The thickness of a film with (110) faces at which ZnSe (zinc blende) reaches a target mean nearest-neighbour distance

For ZnSe (zinc blende), we search for the thickness of a film with (110) faces that gives a mean nearest-neighbour distance of 2.430 Å, within 0.001 Å, using PBE as implemented in the unnamed plane-wave code. We compute this quantity only at 6.1, 10.1, 14.2 and 18.3 Å.

At 14.2 Å, the calculation yields 2.448 Å.

This is too high, and a single run does not show which way to go, so we add a second run at 18.3 Å, which gives 2.454 Å.

The value departs further from the target, so the next run lies on the opposite side, at 10.1 Å. It yields 2.439 Å.

Moving further, to 6.1 Å, gives 2.430 Å, as the previous step went the right way but stopped short of the target.

This result lies within the tolerance, and the search ends.